I search for the strain along [11-20] under uniaxial stress that gives SiS2 (CdI2 type) a maximum zone-centre phonon frequency without LO shift of 597.6 cm⁻¹, within 0.5 cm⁻¹. The runs use HSE06+D3 in VASP. I can run the calculations at -1, -0.5, 0, +0.5 and +1 % and at no other settings.

I start at 0 % and get 595.3 cm⁻¹. That falls short of the target, but one run alone does not show which way to go. At +0.5 % I get 593.0 cm⁻¹.

The linear estimate from the last two runs puts the target at about -0.50 %. At -0.5 %, the closest setting I can use, the value is 597.8 cm⁻¹. The run at -0.5 % gives 597.8 cm⁻¹, close enough to 597.6 cm⁻¹. I need three runs to get there.

For reference, this table collects every run from the text above, in the order in which I ran them.

| strain (%) | max. phonon at Γ, no LO shift (cm⁻¹) |
|---|---|
| 0 | 595.3 |
| 0.5 | 593.0 |
| -0.5 | 597.8 |